Question: at which pressure does the lattice parameter a of Bi (P4/nmm) reach 4.52 Å, within 0.02 Å? Calculations with PET-OMat-S in UPET answer it. The set of possible settings is fixed. It consists of 0, 1.5, 3 and 4.5 GPa.

The first run is at 0 GPa. It gives 4.62 Å.

Because pressure usually shortens the lattice parameters and the current value is too high, the next setting to try is 3 GPa. This yields 4.52 Å.

The result is close enough to the target 4.52 Å. No further run is needed.